Finding the biaxial strain in the (100) plane that gives K2NiAs2 (Cmcm) a chosen in-plane stress

At what biaxial strain in the (100) plane does the in-plane stress of K2NiAs2 (Cmcm) reach -1.13 GPa, to within 0.20 GPa? We answer this with calculations using PET-OMat-S+D3(BJ) in UPET. The choice is restricted to -2.4, -1.2, +1.2 and +2.4 %, since these are the only settings at which a run can be made.

We begin at -1.2 % and obtain -0.80 GPa. So far the value is too high. Physics gives a clear hint here: more stretching needs more tensile stress. Following that hint, we move to -2.4 % and obtain -1.65 GPa. Here the search cannot succeed. The target of -1.13 GPa falls between the results for the adjacent settings -2.4 % and -1.2 %, and neither is within the tolerance. The nearer result belongs to -1.2 % and is -0.80 GPa. A straight-line estimate puts the target at about -1.7 %.